I want the pressure at which Cs2SnI5Cl (I4mm) has a density of 4.61 g/cm³, to within 0.06 g/cm³. To find it, I run PBE calculations in VASP. Runs are only possible at 0, 1, 2 and 4 GPa.

The first run, at 0 GPa, gives 4.15 g/cm³.

1 GPa is the next setting I try, because the value is too low and pressure raises the density. It yields 4.59 g/cm³. This satisfies the tolerance, so no further run is needed.